This section determines the share of Ge replaced by Zr at which the formation energy of SiGeO4 (P2) reaches -2.41 eV/atom, within 0.04 eV/atom. The answer is obtained from r2SCAN calculations in the unnamed code. The available runs are restricted to the settings 0, 33.3, 66.7 and 100 %.

At 66.7 %, the first run yields -2.96 eV/atom. The value is too low, but one run alone does not indicate the direction of change, so a second run follows at 0 %, giving -2.38 eV/atom.

The result agrees with the target of -2.41 eV/atom within the tolerance, so no further run is needed. An interpolation between the runs gives about 3.5 % for exactly -2.41 eV/atom.